### Setting the electron affinity of TiBr2 (single layer) by means of strain along a shortest lattice vector under uniaxial stress

The target is an electron affinity of 4.11 eV for TiBr2 (single layer), with a tolerance of 0.01 eV. The setting varied is the strain along a shortest lattice vector under uniaxial stress. Each run uses PBEsol+SOC in GPAW. Before these calculations, all structures were relaxed with r2SCAN. Calculations are available only at -1.2, 0, +1.2 and +2.4 %.

At 0 %, the first run gives 4.14 eV. The result is too high. A single run cannot show the direction. The next run is at +2.4 %, and it gives 4.20 eV. The last two runs define a straight line. It meets the target at about -1.2 %. The next run is at -1.2 %, the nearest available setting, and gives 4.11 eV. This is within the tolerance. The search ends here.